# On the biaxial strain in the (10-10) plane required for a chosen density in La5AgPb3 (P6_3/mcm)

Using MACE at the MACE-MPA-0 level, we search for the biaxial strain in the (10-10) plane at which La5AgPb3 (P6_3/mcm) attains a density of 7.97 g/cm³, to within 0.01 g/cm³. The settings considered here are limited to 0, +0.8, +1.6 and +2.4 %.

The first calculation, at 0 %, gives 8.04 g/cm³.
The present value is too high. Because stretching a crystal usually lowers its density, the appropriate next setting is +0.8 %, and this yields 7.97 g/cm³.
The target is reproduced within the tolerance, and the search terminates at this point.